**Biaxial strain in the plane normal to [001] required for a target pressure in BN (wurtzite)**

The aim was a pressure of −18.8 GPa for BN (wurtzite), with a tolerance of 2.0 GPa, reached by varying the biaxial strain in the plane normal to [001]. All runs were done in the unnamed code at the PBE level. Runs were available for -1.24, +0.32, +0.83, +2.49 and +4.46 %, and only for these.

The search began at +0.32 %, which gave −2.2 GPa. The result up to this point was too high, and stretching a crystal lowers the pressure in it. The search accordingly moved to +0.83 %, where the value was −5.6 GPa.

Taking a straight line through the previous two runs, the target lay at about +2.81 %. +2.49 % was the nearest setting available and gave −15.4 GPa. A further step in the same direction, to +4.46 %, gave −25.1 GPa. For the target of −18.8 GPa, the search stopped at the neighbouring settings +2.49 % and +4.46 %, whose results lay on opposite sides of it and outside the tolerance. Of these, +2.49 % came closer, with −15.4 GPa. A straight-line estimate between the two gave about +3.18 %.